Question: which strain along [001] under uniaxial stress gives HfO2 (P4_2/nmc) a band gap of 7.117 eV, to within 0.007 eV? Runs with GPAW 26.7.0 at the PBE0@PBE level settle it. The geometries come from an earlier PBEsol relaxation. The calculations are limited to -2, -1, 0, +1 and +2 %.

The run at +2 % comes first and gives 7.206 eV.

With the first run at an extreme setting and its value too high, the search can only continue to one side. 0 % gives 7.142 eV.

From a straight line through the last two runs, the estimate is −0.8 %. The run at −1 %, nearest to it, gives 7.112 eV.

The result is within tolerance, which ends the search after three runs.